### Searching among crystals that contain arsenic for a chosen density

Suppose we need a crystal with a density of 4.43 g/cm³, within 0.10 g/cm³, from a set of 13 crystals that contain arsenic. Calculations with AM05 in SIESTA are done for one candidate after another. The candidates and their known mean atomic mass are these:

| candidate | structure | mean atomic mass (u) |
|---|---|---|
| GaInAsN | R3m | 68.4 |
| Sb3As | R3m | 110.1 |
| Mo5As4 | I4/m | 86.6 |
| TiTlAsSe5 | P-1 | 90.3 |
| SnPbBiAs | R3m | 152.5 |
| Ga5In3SbAsP6 | Cm | 67.2 |
| GaAlAs2 | P-4m2 | 61.6 |
| CdSiAs2 | I-42d | 72.6 |
| Ga3InAsP3 | P3m1 | 61.5 |
| Ga3InSb3As | P3m1 | 95.5 |
| Cd3AsP | Cmme | 88.6 |
| Al5InAs6 | P3m1 | 58.3 |
| CuAsSe2 | R3m | 74.1 |

Earlier results help here. Among crystals that contain arsenic, those whose mean atomic mass is higher mostly have a density that is higher, and this guides the choice.

The first candidate is CuAsSe2, and its density comes out as 5.05 g/cm³. Since the result is too high, we move to GaAlAs2, whose mean atomic mass of 61.6 u is lower. Its result is 4.42 g/cm³. This is the crystal that was sought, so the search ends here.